Calculations with PBE in VASP are used to locate the share of Te replaced by Se at which SnTe2 (single layer) has a band gap of 0.5 eV, within 0.1 eV. Calculations are available only at 0, 50, 83.3 and 100 %.

Beginning at 0 %, the calculation returns 0.0 eV. A value that is too low at the extreme setting of the range leaves only one direction open. The search continued with 50 % and obtained 0.2 eV. The result approached the target but did not reach it. A further step to 83.3 % gives 0.5 eV. This meets the target 0.5 eV within the tolerance, and no further run is needed.